Using HSE06@PBE in GPAW 26.7.0, we searched for the biaxial strain in the (001) plane giving a band gap of 3.394 eV for Si3GeSn2N8 (Pm), to within 0.005 eV. The geometries used here came from an earlier relaxation with PBEsol. The search was limited to the settings for which runs were possible, namely -0.5, 0, +0.5 and +1 %.

The first run, at +0.5 %, gave 3.360 eV. The value was below the target, and the direction was not yet known, so we tried 0 % next. This gave 3.391 eV. That met the target. The final setting was 0 %, giving 3.391 eV, after two runs.